The task: among 11 films that contain cadmium, find one with an ionisation energy of 5.989 eV, give or take 0.100 eV. Each candidate is calculated separately with r2SCAN, using the unnamed code. The table below lists the band gap of each candidate, known from earlier calculations.

```
candidate,crystal structure,film,band gap (eV)
CdSiP2(110),I-42d,18.0 Å,1.35
CdF2(111),fluorite,9.5 Å,3.99
ZnCd2Se2S(100),I-4m2,4.2 Å,2.37
CdTe(10-10),wurtzite,8.1 Å,1.81
Cd2SiSnP4(100),I-4,8.6 Å,1.08
CdSO4(100),Pmn2_1,6.5 Å,3.67
Cd2Hg2Te3Se(11-20),R3m,6.9 Å,1.26
Cd2PCl(11-20),R3m,4.3 Å,2.26
Cd2TeSe(11-20),P3m1,9.1 Å,1.93
MgCdHg3S5(100),Imm2,6.2 Å,1.16
Cd4HgTe4Se(100),Imm2,6.8 Å,1.65
```

This trend holds for films that contain cadmium in earlier results: a larger band gap mostly comes with a higher ionisation energy. It helps us decide which candidate to try.

1. We start with Cd4HgTe4Se(100), which gives 5.495 eV.
2. This is too low, so a crystal with a larger band gap is chosen next: Cd2TeSe(11-20), with a band gap of 1.93 eV. It gives 5.846 eV.
3. Using a linear estimate through the last two points, we aim for a band gap of about 2.04 eV. That leads us to Cd2PCl(11-20), with 2.26 eV, and the result is 5.847 eV.
4. Being below the target, the result points to a larger band gap. For ZnCd2Se2S(100) (band gap 2.37 eV), the calculation gave 5.936 eV.

This crystal fits the target, and the search is done.